### Finding a crystal with a chosen formation energy among crystals that contain cadmium

We search 11 crystals that contain cadmium for a formation energy of -1.697 eV/atom, within 0.060 eV/atom, calculating one candidate at a time with MACE-MPA-0 in MACE.

We know the volume per atom of every candidate from earlier calculations. The table shows them.

\begin{tabular}{lrr}
\hline
candidate & structure & volume per atom (Å³) \\
\hline
Mg2Zn5CdO8 & P1 & 12.84 \\
CdAgPO4 & Cmcm & 13.11 \\
Cd5HgTe6 & P3m1 & 36.88 \\
CdPbTe2 & I4/mcm & 31.14 \\
MgZn4CdSe6 & C2 & 25.27 \\
Cd2Pb2Te3Se & Pmmm & 30.96 \\
Zn3CdSiSnO8 & R3m & 11.70 \\
ScAl3Cd2O8 & R-3m & 11.38 \\
MnCd3S4 & Pmm2 & 25.16 \\
Cd3Pd & Cu3Au type & 19.30 \\
InCd2Pd & F-43m & 19.88 \\
\hline
\end{tabular}

Among crystals that contain cadmium, a larger volume per atom mostly goes with a higher formation energy, judging by earlier results. That guides our choice here.

We begin with InCd2Pd and get -0.148 eV/atom. That is too high, so we pick a crystal with a smaller volume per atom: ScAl3Cd2O8, at 11.38 Å³, which gives -2.651 eV/atom. A straight line through the last two results puts the target at a volume per atom of about 14.62 Å³. Of the crystals left, CdAgPO4 comes nearest, at 13.11 Å³, and gives -1.666 eV/atom. That is the one we want, so we stop the search after three runs.